### Screening crystals of three elements for a chosen effective electron mass

Which of 9 crystals of three elements has an effective electron mass of 0.126 mₑ, within 0.020 mₑ? We calculate the effective electron mass one candidate at a time with r2SCAN+D3(BJ) in VASP. We already have the minimum direct gap of every candidate from earlier calculations. The table shows them.

| candidate | structure | minimum direct gap (eV) |
|---|---|---|
| Bi4Sb2Te9 | C2/m | 0.59 |
| TiGeTe6 | C2/m | 0.50 |
| ZnH2O2 | P-3m1 | 3.44 |
| La2GeCl2 | R-3m | 0.71 |
| WSeS | P6_3mc | 1.77 |
| ZrHfS4 | P3m1 | 1.88 |
| Sn4SeS7 | P3m1 | 1.49 |
| Al2TeSe | P6_3mc | 1.84 |
| GaInSe2 | P-3m1 | 0.94 |

We use a trend from earlier results for crystals of three elements: where the minimum direct gap is larger, the effective electron mass is mostly larger. For WSeS, the first candidate, the effective electron mass is 0.512 mₑ. Too high. Next is Bi4Sb2Te9, whose minimum direct gap is smaller, at 0.59 eV. The result is 0.125 mₑ. That matches 0.126 mₑ. The search ends after two runs.